Locating a target density for SiC (zinc blende) by scanning the pressure

For SiC (zinc blende), the pressure giving a density of 3.30 g/cm³ within 0.01 g/cm³ is sought through PBEsol calculations in ABINIT 10.8.3. Runs are available at 0, 5, 10 and 15 GPa and at no intermediate values.

We start at 0 GPa and obtain 3.23 g/cm³.

The value so far is too low. Since pressure raises the density, the next run uses 5 GPa and gives 3.30 g/cm³. This lies within the tolerance of the target, so the search ends after two runs.